Tuning the lattice parameter a of HgH6C2 (P2_1/c) through the pressure

The task was to set the pressure so that HgH6C2 (P2_1/c) had a lattice parameter a of 7.03 Å, within 0.02 Å. Calculations with HSE06+D3 in VASP 6.6.1 answered it. The available settings were 0, 0.5, 1 and 2 GPa. No others could be used.

The search began at 1 GPa, which gave 7.18 Å. Pressure usually shortens the lattice parameters. The value so far was too high, so this fixed the side to search. We ran 2 GPa and obtained 7.02 Å. This was within the tolerance. The search stopped.